### A target effective hole mass among crystals that contain silicon

Which of 11 crystals that contain silicon has an effective hole mass of 0.700 mₑ, within 0.060 mₑ? We calculate the effective hole mass for one candidate at a time with PBE in VASP 6.6.1. PBEsol was used for the relaxation that preceded these calculations. We already know the band gaps from earlier calculations. They are:

| candidate | structure | band gap (eV) |
|---|---|---|
| Mg2Ag4SiGeTe8 | C2 | 0.423 |
| TiSiN2O | Cm | 2.104 |
| Si4GeSn | Imm2 | 0.300 |
| Cs2Ag2SiGeO6 | C2 | 1.617 |
| Cs2SiI3Cl3 | R3m | 1.101 |
| Si3Ge7 | Imm2 | 0.506 |
| Zn2SiSnO6 | R3 | 2.422 |
| Si7Sn3 | Imm2 | 0.306 |
| Si2As2O | Cmc2_1 | 1.055 |
| HfSiSn2O8 | Cmm2 | 2.095 |
| SiGe4SnN8 | R3m | 1.637 |

Earlier results on crystals that contain silicon show band gap and effective hole mass rising together in most cases. So a larger band gap points to a larger effective hole mass.

1. We start with Cs2Ag2SiGeO6, which gives 1.162 mₑ.
2. Since the value is too high, the next candidate has a smaller band gap. That is Si2As2O, with 1.055 eV. Its result is 0.611 mₑ.
3. A linear estimate from the last two points gives a band gap of about 1.146 eV. Of those left, Cs2SiI3Cl3 comes nearest, with 1.101 eV. It gives 0.669 mₑ.

That matches the target of 0.700 mₑ. The search ends here.